### Screening crystals of four elements for Young's modulus

Among 14 crystals of four elements, which has a Young's modulus of 36 GPa, within 5 GPa? We calculate the Young's modulus for one candidate after another with MACE-MPA-0 in MACE. The table lists the volume per atom of every candidate, taken from earlier calculations.

| candidate | volume per atom (Å³) |
|---|---|
| Rh3IrSb4Se4 (R3) | 20.393 |
| AlGa4In3Sb8 (P3m1) | 32.072 |
| NbCo3Ir3Mo (Pm) | 13.483 |
| CaLi2Si2O6 (R-3) | 13.781 |
| Hf2NiPtSn2 (R3m) | 20.292 |
| GaIn2Bi2P (I-4m2) | 32.673 |
| ZrMoCS (P-6m2) | 13.979 |
| CoNi3Cu2Sn2 (Pm) | 13.286 |
| Al8Cu2PtRh (C222) | 15.416 |
| PtSnPbC (P3m1) | 21.515 |
| NbVSiC (R3m) | 13.063 |
| Si6Ge2SnC3 (Cm) | 16.406 |
| InBAsP (I2_12_12_1) | 19.455 |
| MgZn2CdS4 (Cm) | 22.373 |

Earlier results for crystals of four elements show that those with a larger volume per atom mostly have a lower Young's modulus. This guides the choice of the next candidate.

The first run concerns AlGa4In3Sb8 and gives 58 GPa. This result is too high. A crystal with a larger volume per atom is tried next. That is GaIn2Bi2P, with a volume per atom of 32.673 Å³. It gives 40 GPa. This crystal is the one sought, and the search ends.